Calculations with PBEsol in the unnamed plane-wave code are used to find, among 11 crystals of space group Pm that contain phosphorus, one with a density of 5.3 g/cm³ within 0.1 g/cm³. Each calculation treats a single candidate.

The mean atomic mass of each candidate is already known and is listed in the following table.

| candidate | mean atomic mass (u) |
|---|---|
| Si3GeSn2P8 | 45.86 |
| Al2Ga4SbP5 | 50.79 |
| Al2Ga4As3P3 | 54.21 |
| Ga6Sb3As2P | 80.37 |
| BiSbAsPO8 | 47.05 |
| In4As2PN | 81.76 |
| Ga6SbAs2P3 | 65.24 |
| AlGa5As3PN2 | 54.95 |
| AlGa5As3P2N | 56.36 |
| In6SbAs3P2 | 91.45 |
| Al4Ga2Sb3As2P | 66.12 |

Within crystals of space group Pm that contain phosphorus, those with a higher mean atomic mass have in earlier results mostly shown a higher density. The next candidate is chosen with this in mind.

For AlGa5As3P2N, the first candidate, the calculation gives 4.8 g/cm³.

The result falls short of the target. The next candidate is therefore Al4Ga2Sb3As2P, whose mean atomic mass is higher at 66.12 u. Its result is 4.3 g/cm³.

The result for Al4Ga2Sb3As2P moved away from the target, contrary to the rule of thumb, so the mean atomic mass alone does not determine the outcome. The search continues. Since the value is too low, the search moves to a higher mean atomic mass and takes In6SbAs3P2 (91.45 u), which yields 5.4 g/cm³.

Since this crystal matches the target of 5.3 g/cm³, the search concludes with it.